# Tuning YScAlN3 (I4mm) to a chosen band gap by varying the pressure

This search asks which pressure gives YScAlN3 (I4mm) a band gap of 0.30 eV, within 0.01 eV. The calculations are done with PBE in VASP 6.6.1. Runs can be done at 0, 3, 6, 9 and 12 GPa, but not at any setting in between or beyond.

A first calculation at 0 GPa yields 0.43 eV. The value from the first run, taken at one end of the settings, is too high. Settings on one side are all that is left to try. Next comes 6 GPa, giving 0.33 eV. From a straight line through the two latest results, the target should be reached at about 7.8 GPa. Running at 9 GPa, the nearest option, gives 0.29 eV. That meets the target of 0.30 eV. The search is complete after three runs.